For WMo3Se2S6 (P3m1), we seek the biaxial strain in the (0001) plane that yields a volume per atom of 18.15 Å³ to within 0.04 Å³, by means of PBE+D3(BJ) calculations in VASP. The settings considered here are limited to 0, +1, +2 and +3 %.

The first calculation, at 0 %, gives 17.88 Å³. The present value is too low. Because stretching a crystal usually gives it more volume, the appropriate next setting is +2 %, and this yields 18.48 Å³.

A linear estimate based on the last two runs places the target near +0.9 %. The closest setting available is +1 %, which yields 18.18 Å³. The target is reproduced within the tolerance, and the search terminates at this point.